Which of 9 films with (110) faces that contain chlorine has an ionisation energy of 5.52 eV, within 0.08 eV? We calculate the ionisation energy for one candidate at a time with PBE in Quantum ESPRESSO.

Each candidate's mean nearest-neighbour distance, taken from earlier calculations:

| candidate | crystal structure | film | mean nearest-neighbour distance (Å) |
|---|---|---|---|
| CsTlICl(110) | P4mm | 14.1 Å | 3.198 |
| KCl(110) | CsCl type | 13.6 Å | 3.285 |
| Rb2BrCl(110) | P4/mmm | 11.6 Å | 3.450 |
| CsKSnCl6(110) | F-43m | 11.2 Å | 2.700 |
| AgCl(110) | rock salt | 11.9 Å | 2.703 |
| CsCl(110) | rock salt | 7.5 Å | 3.459 |
| Cs3K2Cl5(110) | P4/mmm | 11.5 Å | 3.370 |
| BaCl2(110) | fluorite | 15.5 Å | 3.126 |
| Cs2PbCl6(110) | Fm-3m | 7.7 Å | 2.801 |

Earlier results on films with (110) faces that contain chlorine show mean nearest-neighbour distance and ionisation energy moving in opposite directions in most cases. So a larger mean nearest-neighbour distance points to a lower ionisation energy.

First comes CsKSnCl6(110), with a result of 7.24 eV. This lies above the target. We move to a larger mean nearest-neighbour distance and pick Cs3K2Cl5(110) (3.370 Å). It gives 5.36 eV. With a straight line through the last two results, we expect the target near a mean nearest-neighbour distance of 3.313 Å. We take KCl(110) (3.285 Å) and get 5.57 eV. That matches the target of 5.52 eV. The search ends here.